We ask what share of N replaced by C brings the lattice parameter a of VN (WC type) to 2.7634 Å, allowing a deviation of 0.0010 Å. The answer is sought through calculations with PBE in Quantum ESPRESSO. At our disposal are runs at the settings 0, 5.56, 12.5 and 25 % and at no others, and it is within this set that the answer has to be found.

A first calculation at 5.56 % yields 2.7443 Å. The value is below the target, and a single run leaves open which way to go. A further run is therefore made at 25 %, with the result 2.7639 Å. With this value inside the tolerance, the search comes to an end. Interpolating between the runs, one would reach exactly 2.7634 Å at about 24.50 %.